Finding the biaxial strain in the (001) plane at which TiFeH2 (Cmmm) has the wanted density

At which biaxial strain in the (001) plane does TiFeH2 (Cmmm) reach a density of 5.92 g/cm³, within 0.01 g/cm³? We settle this with PBE calculations done in VASP. The available settings are -2.4, -1.6, -0.8 and 0 %, and any answer must come from this list.

The search begins at 0 %, with a result of 5.87 g/cm³. Our current value was too low. Physics helps here: stretching a crystal usually lowers its density. That fixes the side of the next setting, -1.6 %, and the run there gave 5.98 g/cm³. From a linear estimate through the last two points, the target lies near -0.73 %. We ran the closest available setting, -0.8 %, and obtained 5.92 g/cm³. That meets the target of 5.92 g/cm³ within the tolerance, which ends the search after three runs.